## Finding the pressure that gives Ag2Ge2O3 (R-3m) a target band gap

At which pressure does the band gap of Ag2Ge2O3 (R-3m) come to 2.063 eV, within 0.008 eV? We answer this with calculations using HSE06@PBE in GPAW 26.7.0. The crystal structures stem from an earlier relaxation with PBEsol. The setup permits runs at 0, 1.5, 3, 4.5 and 6 GPa. No intermediate or further settings enter the calculation.

At 0 GPa, the first calculation yields 2.044 eV. With the first setting at the edge of the range and its value too low, the search has only one direction to go. It proceeds to 3 GPa, which gives 2.125 eV. The target lies between the results at 0 GPa and 3 GPa, so we run next at 1.5 GPa, between them. It gives 2.086 eV. No setting meets the tolerance. The results for 0 GPa and 1.5 GPa, which are neighbours, bracket the target of 2.063 eV. We report 0 GPa, with 2.044 eV, as the closest, and linear interpolation places the target near 0.7 GPa.